## Finding the biaxial strain in the (010) plane that gives W2MoSi6 (C222) the wanted in-plane stress

Using PET-MAD-S 1.6 in UPET, we search for the biaxial strain in the (010) plane that gives W2MoSi6 (C222) an in-plane stress of -4.62 GPa, within 0.50 GPa. Only the settings -1, -0.5, +0.5 and +1 % were available for the calculations.

We start at -0.5 %, which gives -2.45 GPa.

The value so far is too high. Since more stretching needs more tensile stress, the next setting should lie on the side that corrects this, so we try -1 %, which gives -4.91 GPa. Since the result now agrees with the target within the tolerance, no further runs are needed.